The volume per atom of CoAg (WC type) is to be brought to 13.108 Å³, within 0.008 Å³, by adjusting the strain along [11-20] under uniaxial stress. Each run is an LDA calculation in VASP. The available runs are limited to the settings -3.6, -2.4, -1.2 and 0 %.

The search begins at 0 %, which gives 13.267 Å³. Given that stretching a crystal usually gives it more volume, a value that is too high points towards -1.2 %. The run at that setting gives 13.220 Å³. A linear estimate from the last two results places the target near -4.1 %. The closest setting that can be used is -3.6 %, which yields 13.110 Å³. The result meets the target within the tolerance, and the search stops here, after three runs.